Here the task is to tune the strain along [100] under uniaxial stress until the density of TaP (I4_1md) is 11.283 g/cm³, within 0.009 g/cm³. The runs are done with r2SCAN in VASP. The settings you can choose from are -4.5, -3, -1.5 and 0 %, and nothing in between can be run.

At 0 %, the first calculation gives 11.168 g/cm³. So far the value is too low. Since stretching a crystal usually lowers its density, the next run uses -1.5 %, which gives 11.230 g/cm³. Drawing a straight line through the last two results, we expect the target at about -2.8 %. We run at the closest available setting, -3 %, and get 11.284 g/cm³. That is close enough to the target of 11.283 g/cm³, and we stop after three runs.

The table below lists all the runs described above, in the order in which they were made.

```
strain (%)  density (g/cm³)
0                    11.168
-1.5                 11.230
-3                   11.284
```